For Lu3TaO7 (C222_1), the share of Lu replaced by Sc is sought that yields a band gap of 3.380 eV, with a tolerance of 0.006 eV. Answers are obtained from PBE calculations carried out with GPAW 26.7.0. Prior to these calculations, all structures had been relaxed using PBEsol. Calculations could be carried out only at 0, 33.3, 66.7, 83.3 and 100 %.

The first run, at 0 %, gives 3.328 eV. A result that is too low at the outermost setting leaves only one direction open. The subsequent run therefore used 66.7 %, for which the value was 3.429 eV. A linear estimate from the last two runs gives about 34 %. The nearest setting that can be used is 33.3 %, yielding 3.377 eV. With this result inside the tolerance, the search is complete after three runs in total.

For reference, the complete sequence of runs is given in the following table.

```
share replaced (%)  band gap (eV)
0                           3.328
66.7                        3.429
33.3                        3.377
```